### Searching for a wanted band gap across crystals with the rutile structure

Among 8 crystals with the rutile structure, we look for one whose band gap comes to 11.3 eV, allowing 0.2 eV either way. We calculate the band gap with G0W0@PBE in VASP 6.6.1, one crystal at a time. Before these calculations, the crystal structures had been relaxed with PBEsol. We already know the mean atomic mass of every candidate. It is shown in the table below.

```
candidate  mean atomic mass (u)
TiO2                      26.62
HfO2                      70.16
MgF2                      20.77
ZnF2                      34.46
MgH2                       8.77
BeF2                      15.67
ZrO2                      41.07
CdF2                      50.14
```

When we choose among the candidates, a pattern from earlier results helps. In crystals with the rutile structure, those with a higher mean atomic mass mostly have a smaller band gap.

Our first choice is CdF2, and the calculation gives 5.6 eV.

Since the value is too low, a crystal with a lower mean atomic mass is chosen next. This is BeF2, with 15.67 u, and it gives 13.2 eV.

A linear estimate from the last two results suggests a mean atomic mass of about 24.29 u. Among the crystals still left, TiO2 is nearest, at 26.62 u. Its result is 3.2 eV.

The last two results define a straight line, and that line meets the target at a mean atomic mass of about 17.75 u. Of the remaining candidates, MgF2, with 20.77 u, is the best match. It gives 11.4 eV.

That is within the tolerance, which means we have found the crystal we wanted.